## The pressure required for a set minimum direct gap in YGaN2 (P-4m2)

For YGaN2 (P-4m2), the minimum direct gap depends on the pressure. Using LDA in Elk, we search for the pressure that gives 1.81 eV, within 0.01 eV. Before the calculations, each structure was relaxed using r2SCAN. Consider only 0, 2.5, 5 and 7.5 GPa, since runs at any other setting are not possible here.

A first calculation at 7.5 GPa gives 1.88 eV. At the outermost setting the value is too high. The remaining candidates all lie on one side, and the next is 5 GPa. This run gives 1.81 eV. The result is within the tolerance of the target value, so no further run is needed. The search took two runs.